At which pressure does the elastic constant C11 of Be (hcp) come to 344.7 GPa, within 2.0 GPa? This is determined with PBEsol in VASP. Computations were restricted to 0, 1.5, 3, 4.5 and 6 GPa.

At 0 GPa, the first run yields 317.8 GPa. The first run used an extreme setting and gave a value below the target, so only settings on one side remain. The next is 3 GPa, which gives 336.6 GPa. A straight line through the last two runs reaches the target at about 4.3 GPa. The nearest available setting, 4.5 GPa, gives 345.8 GPa. This lies within tolerance, so the search stops after three runs.